# The volume per atom of WSnO5 (Pmc2_1) as a function of strain along [001] under uniaxial stress

We searched for the strain along [001] under uniaxial stress that brought the volume per atom of WSnO5 (Pmc2_1) to 15.71 Å³, to within 0.03 Å³, using PBEsol calculations in the unnamed plane-wave code. Only a fixed set of settings was available for the simulations: -2, -1, 0, +1 and +2 %.

At 0 %, the starting point, the result was 15.99 Å³. The value so far was too high. Since stretching a crystal usually gives it more volume, the next run used -2 %, which gave 15.72 Å³. With that, the target of 15.71 Å³ was met, and the search stopped.